At which biaxial strain in the (001) plane does the density of Fe7Ni (Cmmm) come to 8.496 g/cm³, within 0.020 g/cm³? This is determined from PBEsol calculations carried out in VASP 6.6.1. The available runs are restricted to 0, +1.2, +2.4 and +3.6 %, and no intermediate settings can be computed.

At 0 %, the first calculation yields 8.620 g/cm³. The current value is too high. It is known that stretching a crystal usually lowers its density. The search therefore moves to +2.4 %, which yields 8.377 g/cm³. Linear estimation from the last two results places the target near +1.2 %. The closest setting available is +1.2 %, where the value is 8.495 g/cm³. The result is within the tolerance, so the search is complete after three runs.